Tuning the minimum direct gap of ZnCdSe2 (P-4m2) by pressure

This section finds, by PBEsol+D3 calculations in GPAW 26.7.0, the pressure at which the minimum direct gap of ZnCdSe2 (P-4m2) comes within 0.01 eV of 1.04 eV. Calculations are available only at 0, 2, 4 and 6 GPa.

Starting at 4 GPa, the value obtained is 0.97 eV. Too low, and with a single point the direction is undetermined. A second run at 2 GPa yields 0.90 eV.

By a linear estimate from the two latest runs, the target lies at about 6.0 GPa. The run is made at 6 GPa, the nearest possible setting, and gives 1.03 eV. This is within the tolerance of the target, and the search ends.